## Crystals that contain oxygen: selection by minimum direct gap

Using N12 in VASP, the minimum direct gap is calculated for candidates from a set of 12 crystals that contain oxygen, one after another, until one reaches 3.48 eV within 0.20 eV.

The table below lists the volume per atom of each candidate, taken from earlier calculations.

```json
[
  {"candidate": "CaSiO3 (cubic perovskite)", "volume per atom (Å³)": 8.9},
  {"candidate": "ZnWO4 (P2/c)", "volume per atom (Å³)": 10.9},
  {"candidate": "BaZn3O4 (Cmmm)", "volume per atom (Å³)": 15.4},
  {"candidate": "HfTiZn2O6 (R3)", "volume per atom (Å³)": 10.7},
  {"candidate": "BaPdO3 (P6_3/mmc)", "volume per atom (Å³)": 14.6},
  {"candidate": "TiZn2GeO6 (R3)", "volume per atom (Å³)": 9.7},
  {"candidate": "MgSiO3 (R3c)", "volume per atom (Å³)": 8.2},
  {"candidate": "MgTiO3 (R3c)", "volume per atom (Å³)": 10.0},
  {"candidate": "ZrO2 (rutile)", "volume per atom (Å³)": 12.6},
  {"candidate": "ZrO2 (fluorite)", "volume per atom (Å³)": 10.7},
  {"candidate": "Na2O (rutile)", "volume per atom (Å³)": 16.3},
  {"candidate": "SrTiO3 (I4/mcm)", "volume per atom (Å³)": 11.7}
]
```

Earlier results for crystals that contain oxygen show that those with a larger volume per atom mostly have a smaller minimum direct gap. This guides the choice of candidates.

1. For the first candidate, BaPdO3, the calculated minimum direct gap is 1.76 eV.
2. Since the result is below the target, a crystal with a smaller volume per atom is chosen next. This is SrTiO3, whose volume per atom is 11.7 Å³, and its result is 1.87 eV.
3. The result lies below the target, so the search turns to CaSiO3, whose volume per atom of 8.9 Å³ is smaller. Its calculated value is 5.54 eV.
4. The value exceeds the target. The next choice is ZnWO4, which has a larger volume per atom of 10.9 Å³, and the calculation gives 3.06 eV.
5. This is too low, so the next candidate should have a smaller volume per atom: MgTiO3, with 10.0 Å³. It gives 3.56 eV.

This crystal meets the target of 3.48 eV within the tolerance, and the search ends after five runs.